We're looking through 12 crystals that contain scandium for a minimum direct gap of 1.146 eV, with a tolerance of 0.090 eV. The minimum direct gap of each candidate is calculated with PBE in ABINIT as we go.

Here is the formation energy for every candidate, taken from earlier calculations:

| candidate | structure | formation energy (eV/atom) |
|---|---|---|
| ScAl2InO6 | P-3m1 | −2.735 |
| CaSc2Si2 | P4mm | −0.274 |
| YSc2InN4 | P4mm | −1.268 |
| ScTaO4 | Cmmm | −3.138 |
| Sc2AlGa2N5 | I4mm | −0.963 |
| ScGa2InO6 | Cm | −2.073 |
| ScBN2 | R3m | −0.662 |
| Ba2ScTaO6 | P4/mmm | −3.116 |
| ScInCu2O4 | P-3m1 | −1.718 |
| Y3Sc4AlN8 | Pm | −1.650 |
| Sc3Al3Ga2N8 | P3m1 | −1.200 |
| ScZnInC2 | P-4m2 | 0.501 |

So for crystals that contain scandium, earlier results say the formation energy and the minimum direct gap mostly move in opposite directions. A higher formation energy tends to mean a smaller minimum direct gap, and we pick on that basis.

The first candidate is ScBN2, and it gives 2.624 eV. That is too high, so a crystal with a higher formation energy comes next: ScZnInC2, with a formation energy of 0.501 eV/atom. It gives 0.299 eV. Taking a straight line through the last two results, the target lands at a formation energy near 0.077 eV/atom, so we try CaSc2Si2, at −0.274 eV/atom, and get 0.537 eV. Between −0.662 eV/atom and −0.274 eV/atom: that's the formation energy the wanted crystal should have, judging by the results and the rule we followed. Unfortunately, none of the untried candidates has a formation energy in that interval, so there's nothing left to pick. Of the three runs we made, the one that got nearest was for CaSc2Si2, at 0.537 eV.